I want the strain along [11-20] under uniaxial stress at which LaScB2O6 (R-3) has a uniaxial stress of 1.1 GPa, to within 0.2 GPa. To find it, I run SCAN calculations in VASP 6.6.1. For the calculations, I am limited to -1.5, -0.75, +0.75 and +1.5 %.

The first run, at +1.5 %, gives 2.5 GPa.

So far the value is too high. From physics, more stretching needs more tensile stress. I therefore continue with +0.75 %, and the result is 1.2 GPa.

That is within tolerance: +0.75 % gives 1.2 GPa. I made two runs to get here.